The pressure giving a lattice parameter b of 17.38 Å ± 0.01 Å for Zr2TiPb3O9 (Amm2) is sought. Runs are made with PBE in the unnamed plane-wave code. No settings other than 0, 2, 4 and 6 GPa can be run.

Run 1, at 0 GPa: 17.54 Å. Result so far: too high. It is known that pressure usually shortens the lattice parameters. Accordingly, 4 GPa was run next and gave 17.38 Å. This falls within the tolerance, so no further settings were tried.